Substitution energy across carbon-doped crystals

Among 8 carbon-doped crystals, I searched for one with a substitution energy of 4.024 eV, within 0.100 eV. The calculations used PBEsol in Quantum ESPRESSO, one candidate per run.

From earlier calculations we have the change in volume per atom for each candidate:

| candidate | crystal structure | defect | change in volume (%) |
|---|---|---|---|
| Ba3NaN | P6_3/mmc | C-doped, cell of 30 atoms | 0.77 |
| YSc4GaN6 | P2/m | C-doped, cell of 24 atoms | 1.28 |
| HfTiN2 | P4/mmm | C-doped, cell of 32 atoms | 0.42 |
| Al3B5N8 | Cm | C-doped, cell of 32 atoms | 0.89 |
| GaAlN2 | P-4m2 | C-doped, cell of 32 atoms | 0.96 |
| Ti4NbN5 | C2/m | C-doped, cell of 30 atoms | 0.42 |
| Si2N2O | Cmc2_1 | C-doped, cell of 30 atoms | 1.44 |
| YN | rock salt | C-doped, cell of 32 atoms | 0.69 |

For carbon-doped crystals, earlier results link the two properties. Those with a larger change in volume per atom mostly have a higher substitution energy. I picked candidates on that basis. C-doped HfTiN2 came first. Its substitution energy is 1.674 eV. Too low, so I picked C-doped YSc4GaN6, whose change in volume per atom is larger at 1.28 %. Its result is 4.018 eV. That settles it, after two runs in total.